The target is a lattice parameter a of 6.909 Å for RbI (rock salt), with a tolerance of 0.030 Å. We vary the pressure and calculate each setting with PBEsol in CP2K. The choice is limited to 0, 1.5, 3 and 4.5 GPa. Runs at other settings are not possible.

The search begins at 4.5 GPa, with a result of 6.795 Å. The result so far is too low, and pressure usually shortens the lattice parameters. On that basis the search continues with 1.5 GPa, which returns 7.082 Å. A linear estimate from the last two runs puts the target near 3.3 GPa. We run at 3 GPa, the closest setting available, and get 6.917 Å. This meets the target of 6.909 Å within the tolerance, so no further runs are needed.